At which pressure does SnSiO4 (Pmmm) have a lattice parameter a of 2.907 Å, to within 0.002 Å? We address this with PBEsol calculations in Quantum ESPRESSO. Calculations could be carried out at 0, 5, 10 and 20 GPa and at no other settings.

The starting point is 0 GPa. It gives 2.951 Å.

The value obtained so far is too high. Since pressure usually shortens the lattice parameters, the search moves to 10 GPa. This run gives 2.929 Å.

A straight line through the last two runs reaches the target at about 20.0 GPa. The nearest available setting is 20 GPa. It gives 2.908 Å.

The run at 20 GPa gives 2.908 Å, which is close enough to 2.907 Å. This concludes the search.